We look for a crystal with a maximum zone-centre phonon frequency without LO shift of 290.87 cm⁻¹, give or take 10.00 cm⁻¹, among 12 crystals of space group I-4m2 that contain sulfur. The calculations use MACE-MPA-0 in MACE and are done for one candidate at a time.

Before the search, we gather the mean nearest-neighbour distance of each candidate from earlier calculations into a table.

```
candidate   mean nearest-neighbour distance (Å)
InGeSbS4                                  2.609
ZrSO                                      2.269
Zn4PbS5                                   2.412
Sn4TeSeS2                                 2.930
In2GeTe2S2                                2.676
Ge4TeSeS2                                 2.724
MgZn4S5                                   2.372
Pb4TeSeS2                                 3.012
Zn4CdS5                                   2.384
Mg3Te2S                                   2.668
Cd5TeSe2S2                                2.662
ScBS3                                     2.201
```

Among crystals of space group I-4m2 that contain sulfur, a larger mean nearest-neighbour distance mostly goes with a lower maximum zone-centre phonon frequency without LO shift, according to earlier results. This helps us choose the next candidate.

Our first choice is In2GeTe2S2, which gives 205.27 cm⁻¹.

Since the value is too low, we look for a smaller mean nearest-neighbour distance. Zn4PbS5, at 2.412 Å, gives 295.04 cm⁻¹.

This is the crystal we were looking for, so the search ends after two runs.